We're searching for the pressure that gives ZrHf3O8 (Cmmm) a density of 9.669 g/cm³, plus or minus 0.020 g/cm³, by running PBE in VASP 6.6.1 at several settings. Runs exist for 0, 2.5, 5 and 7.5 GPa. Those are the only settings we can pick from.

The first run, at 0 GPa, gives 9.538 g/cm³. The value so far is too low. We know that pressure raises the density, so the next setting should lie on the side that corrects this. That points to 5 GPa, which gives 9.725 g/cm³.

A straight line through the last two results hits the target at roughly 3.5 GPa. The nearest setting to that is 2.5 GPa, which gives 9.633 g/cm³. Here we run out of settings. The target, 9.669 g/cm³, falls between the results for 2.5 GPa and 5 GPa, which sit next to each other in the list, yet both miss the tolerance. The nearest is 2.5 GPa with 9.633 g/cm³, and a linear estimate between them puts the target at roughly 3.5 GPa.